Finding the biaxial strain in the (100) plane that gives Ba2TiSnO6 (P4/mmm) a chosen minimum direct gap

The biaxial strain in the (100) plane is varied for Ba2TiSnO6 (P4/mmm). The aim is a minimum direct gap of 2.041 eV, with a tolerance of 0.008 eV. VASP 6.6.1 computes each run with PBE. The search is limited to the settings -2.4, -1.6, -0.8 and 0 %.

The first run is at 0 %. It gives 1.918 eV. An extreme setting was tried first. The value there is too low. Only one direction is left open. Setting -1.6 % is run next. It yields 2.061 eV. The results at -1.6 % and 0 % bracket the target. We try -0.8 %, which lies in between. The value is 2.037 eV. The result is close enough to 2.041 eV. No further run is needed.

All runs from the steps above are collected below in the order in which they were made.

```
strain (%)  minimum direct gap (eV)
0                             1.918
-1.6                          2.061
-0.8                          2.037
```